Crystals of space group Amm2: which one has the wanted minimum direct gap

We look for a minimum direct gap of 2.693 eV, within 0.200 eV, among 13 crystals of space group Amm2. One crystal is calculated at a time. The method is HSE03, and the program is VASP 6.6.1. Before these calculations, all structures had been relaxed with r2SCAN.

Below is the mean atomic mass of each candidate, known before the search.

| candidate | mean atomic mass (u) |
|---|---|
| KScZr2O6 | 36.25 |
| GaIn3Sb3P | 101.30 |
| ScCuSn2O6 | 44.19 |
| HfTiSn2O6 | 55.98 |
| Ba2NbBiO6 | 67.25 |
| KScSn2O6 | 41.75 |
| BaCaSn2O6 | 51.08 |
| BaCaZr2O6 | 45.59 |
| BaTi2PbO6 | 53.63 |
| KScHf2O6 | 53.70 |
| HfTiPb2O6 | 73.68 |
| HfTiAl4O10 | 30.89 |
| BaCaTi2O6 | 36.91 |

The choice of candidate relies on earlier results for crystals of space group Amm2. In those results, the minimum direct gap is mostly smaller where the mean atomic mass is higher.

1. First, BaTi2PbO6 is calculated. It gives 3.526 eV.
2. This lies above the target. Next is Ba2NbBiO6, whose mean atomic mass is higher, at 67.25 u. Its result is 1.275 eV.
3. A linear estimate from the last two results points to a mean atomic mass near 58.67 u. The closest remaining candidate is HfTiSn2O6 (55.98 u). Its result is 2.763 eV.

This matches the target of 2.693 eV within the tolerance. The search ends with this crystal.